## Screening crystals of space group P31m for a target mean nearest-neighbour distance

The question here is which of 8 crystals of space group P31m has a mean nearest-neighbour distance of 2.6451 Å, within 0.0300 Å. The mean nearest-neighbour distance is calculated one candidate at a time with PBEsol in VASP. For all candidates, the mean atomic mass is known in advance. The values are as follows.

\begin{tabular}{lr}
\hline
candidate & mean atomic mass (u) \\
\hline
GaIn5N6 & 60.7 \\
GeSiC2 & 31.2 \\
PdBi2 & 174.8 \\
Mg3Zn6Cd3Se11S & 71.0 \\
AlGa2B3N6 & 23.6 \\
NiBi2 & 158.9 \\
MgZn9Sn2O12 & 43.4 \\
Cd6TeS5 & 80.2 \\
\hline
\end{tabular}

For crystals of space group P31m, previous results indicate that the mean nearest-neighbour distance is mostly larger where the mean atomic mass is higher. This trend is used to choose candidates.

For GeSiC2, the first crystal calculated, the result is 1.7705 Å. The result lies below the target. We therefore move to a higher mean atomic mass and calculate NiBi2 (158.9 u), which yields 2.6401 Å. It matches the target of 2.6451 Å within the tolerance, and the search stops after two runs.